The question here is at which biaxial strain in the (11-20) plane the volume per atom of HgTe (wurtzite) reaches 33.774 Å³, within 0.050 Å³. Calculations with LDA in VASP are used to answer it. Runs are possible at -1.5, -0.75, 0, +0.75 and +1.5 % and at no other setting.

We start at 0 %, which gives 33.639 Å³. So far the result is too low. It is known that stretching a crystal usually gives it more volume, and this points to +1.5 % as the next setting. That run gives 34.123 Å³. From the last two runs, a linear estimate places the target near +0.42 %. The run at +0.75 %, the nearest available setting, gives 33.871 Å³. The search ends without a setting inside the tolerance. Settings 0 % and +0.75 % are neighbours, and their results bracket 33.774 Å³ without either falling within range. Of the two, +0.75 % comes closest with 33.871 Å³. Interpolating linearly between them puts the target at about +0.44 %.